# A target density among crystals of two elements

Which of 15 crystals of two elements reaches a density of 9.09 g/cm³, within 0.20 g/cm³? rev-vdW-DF2 calculations in VASP test one candidate at a time.

Each candidate's mean atomic mass is known beforehand and listed below.

```
candidate    structure  mean atomic mass (u)
CoO            WC type                    37
V2O5              Pmmn                    26
PbTe         rock salt                   167
GaAs          wurtzite                    72
BN            P6_3/mmc                    12
InPd         rock salt                   111
CsMg3             Pmm2                    51
GaN           wurtzite                    42
MoSe2         P6_3/mmc                    85
SmS        zinc blende                    91
Sb2O3            Fd-3m                    58
AlCl         rock salt                    31
ZrSe3           P2_1/m                    82
GeSe               R3m                    76
CdO          rock salt                    64
```

The choice is guided by earlier results for crystals of two elements: a higher mean atomic mass has mostly come with a higher density. First candidate: MoSe2, with a density of 6.84 g/cm³. Since the result falls short of the target, the next candidate is chosen with a higher mean atomic mass. This is InPd, with a mean atomic mass of 111 u, and its calculation yields 9.08 g/cm³. This crystal is the one the search was looking for.